Problem: at which biaxial strain in the (001) plane does the band gap of Y2Zr2O7 (Fd-3m) reach 3.357 eV, within 0.010 eV? We answer this with calculations using r2SCAN in the unnamed code. Only the settings -2.4, -1.6, -0.8 and 0 % are available for the calculations.

The first run is at 0 %. It gives 3.403 eV. The first setting lies at the end of the range. Its value is too high. So the search continues on the one side that is left, with −1.6 %. This gives 3.285 eV. From the last two points, a straight line predicts the target at roughly −0.62 %. We choose −0.8 %, which is closest. The result is 3.353 eV. This lies within the tolerance, so we are done.

All runs from this exercise are collected in the following table. The order is the order of calculation.

```
strain (%)  band gap (eV)
0                   3.403
−1.6                3.285
−0.8                3.353
```